We look for the biaxial strain in the (001) plane at which BaPd2Sb2 (P4/mmm) has a strain normal to the plane of 2.44 %, within 0.20 %. The runs use r2SCAN in VASP 6.6.1. Runs can be carried out at -2, -1, +1 and +2 % and at no other setting.

A first calculation at -1 % returns 1.15 %.

With the value too low, the next setting is chosen on the side indicated by physics: a crystal that is stretched in a plane usually gets thinner across it. This gives -2 %, with the result 2.33 %. This meets the target 2.44 % within the tolerance. The search ends, having taken two runs.